# Choice of biaxial strain in the (0001) plane for a target mean nearest-neighbour distance in Ti2CN (R-3m)

Task: find the biaxial strain in the (0001) plane that brings the mean nearest-neighbour distance of Ti2CN (R-3m) to 2.1567 Å (tolerance 0.0020 Å). Method: PBE, program: SIESTA 5.4.2. The set of settings for which results can be obtained is limited to 0, +1, +2 and +3 %.

A first calculation at +2 % returns 2.1666 Å. The value so far is too high. Since stretching a crystal usually moves its atoms apart, the next run uses 0 %. It gives 2.1452 Å.

A straight line through the last two runs reaches the target at about +1.1 %. The nearest available setting is +1 %, which gives 2.1559 Å. The deviation from the target 2.1567 Å is within the tolerance. The search ends here.